Selecting from crystals of space group Cm by their mean nearest-neighbour distances

Calculations with PBE+D3(BJ), carried out in GPAW 26.7.0 for one candidate after another, are used to find which of 12 crystals of space group Cm has a mean nearest-neighbour distance of 2.50 Å within 0.02 Å.

The table below lists the mean atomic mass of each candidate, which is already known.

\begin{tabular}{lr}
\hline
candidate & mean atomic mass (u) \\
\hline
NbWN2Cl2 & 62.61 \\
Ta2NbTe4Se2 & 124.79 \\
HfSnSe2S2 & 86.54 \\
In2TeSe & 109.05 \\
Bi5SbTe8Se & 151.10 \\
Bi6Te4Se3S2 & 137.69 \\
GaIn5Se6 & 93.14 \\
TaBiSe2S2 & 102.00 \\
Re2SeS3 & 91.26 \\
WMo3S8 & 60.68 \\
Ga5In3Se8 & 82.80 \\
Ga2TeSe & 86.50 \\
\hline
\end{tabular}

Earlier results for crystals of space group Cm show that those with a higher mean atomic mass mostly have a larger mean nearest-neighbour distance. This trend guides the choice of candidates.

The search starts with HfSnSe2S2. Its mean nearest-neighbour distance is 2.58 Å. Since the value exceeds the target, the search moves to Ga5In3Se8, whose mean atomic mass of 82.80 u is lower. Its result is 2.51 Å. Here the target of 2.50 Å is met, and the crystal in question has been found after two runs.